### On the pressure required for a prescribed lattice parameter b of SnPbTeSe (Pmn2_1)

For SnPbTeSe (Pmn2_1), the pressure is sought that yields a lattice parameter b of 11.57 Å, with a tolerance of 0.03 Å. Answers are obtained from rev-vdW-DF2 calculations carried out with VASP 6.6.1. The available runs are restricted to settings of 0, 1.5, 3 and 6 GPa.

The search starts at 3 GPa and returns 11.78 Å.

The current value is too high. As pressure usually shortens the lattice parameters, the appropriate next setting is 6 GPa, for which the calculation returned 11.56 Å.

The value thus meets the target of 11.57 Å within the stated tolerance, and the search ends here after two runs.

From the interpolated results, exactly 11.57 Å corresponds to a setting of about 5.86 GPa.